The aim is to find the share of In replaced by Al at which the maximum zone-centre vibration frequency of In2AsP (P-4m2) reaches 380.26 cm⁻¹, to within 5.00 cm⁻¹. Calculations with PBE in VASP 6.6.1 are used for this. No settings other than 0, 25, 50, 75 and 100 % are available for calculation.

A first run at 75 % yields 398.65 cm⁻¹. Too high, but a single run cannot show which way to go. A second run at 25 % gives 377.45 cm⁻¹. That is close enough to 380.26 cm⁻¹, and the search finishes here.